The question is at which strain along [010] under uniaxial stress the density of Co4B3 (C2/c) reaches 7.784 g/cm³, within 0.009 g/cm³. I answered it with PET-OMat-S calculations in UPET. The available settings for runs are -3, -1.5, 0, +1.5 and +3 %, and no others.

Run one, at +3 %: 7.597 g/cm³. The value so far is too low. Since stretching a crystal usually lowers its density, the next run was 0 %, which gave 7.691 g/cm³. Drawing a straight line through the last two results puts the target near -3.0 %. I ran the nearest setting, -3 %, and got 7.782 g/cm³. This meets the target of 7.784 g/cm³ within the tolerance, and the search stops after three runs.